Among 16 crystals that contain cadmium, I'm looking for one whose volume per atom comes to 11.245 Å³, within 0.900 Å³. Method: PBEsol in the unnamed plane-wave code, one candidate per run.

For reference, the mean atomic mass of each candidate, known beforehand:

| candidate | structure | mean atomic mass (u) |
|---|---|---|
| Cd2SeS | P4/nmm | 83.96 |
| AlCd2AgTe4 | P1 | 108.76 |
| Mg2ZnCdSe4 | I-42m | 67.79 |
| In4CdSb4S | R3m | 109.08 |
| Cd2HgSeS2 | Imm2 | 94.75 |
| ZnCdTe2 | P-4m2 | 108.25 |
| Mg5CdTe6 | P31m | 83.29 |
| CdSiP2 | I-42d | 50.61 |
| CdAg2SnTe3S | P1 | 107.71 |
| Zn3CdS2O2 | Amm2 | 50.58 |
| CdWN2 | P6_3/mmc | 81.07 |
| Zn3CdSe2S2 | R3m | 66.33 |
| YCd3 | Fm-3m | 106.53 |
| CdCo6Cu2Si3 | Cmmm | 56.45 |
| CdAg5Ge2 | Pmm2 | 99.63 |
| Cd3As2 | Pn-3m | 97.41 |

For crystals that contain cadmium, previous results show the volume per atom is mostly larger where the mean atomic mass is higher. We use this to pick the next candidate. The first run is for CdAg5Ge2: 17.290 Å³. The result is above the target, so the next candidate should have a lower mean atomic mass. CdWN2 has 81.07 u and comes out at 11.245 Å³. This crystal fits the target of 11.245 Å³. The search ends here.